We determine the share of Ge replaced by Si at which the band gap of Ge3Sn3N8 (Imm2) reaches 1.9 eV to within 0.1 eV, using r2SCAN calculations performed with the unnamed code. In the present work, only the settings 0, 33.3, 66.7 and 100 % were accessible to calculation.

We begin at 0 %, which gives 0.9 eV. A result that is too low at the outermost setting leaves only one direction open. The subsequent run therefore used 66.7 %, for which the value was 1.6 eV.

The straight line through the preceding two runs meets the target at roughly 95 %. At the nearest available setting, 100 %, the result is 2.0 eV. This value lies within the tolerance, and the search therefore ends after three runs.